At what biaxial strain in the (0001) plane does W3MoS8 (P-6m2) attain a band gap of 0.821 eV, to within 0.007 eV? Calculations with PBE in ABINIT 10.8.3 are used to answer this. Structural relaxation was carried out beforehand with a different method, PBE+D3(BJ). Calculations are available only at the following settings: -4.5, -3, -1.5 and 0 %.

At -1.5 %, the initial calculation yields 0.856 eV. The result lies above the target. To establish which way to proceed, the calculation is repeated at -4.5 %, with the result 0.955 eV. A straight line through the last two results reaches the target at about -0.4 %. The nearest available setting, 0 %, gives 0.822 eV. With this result inside the tolerance, the search is complete after three runs.

The complete set of runs, arranged in the order in which they were made, is given in the table below.

| strain (%) | band gap (eV) |
|---|---|
| -1.5 | 0.856 |
| -4.5 | 0.955 |
| 0 | 0.822 |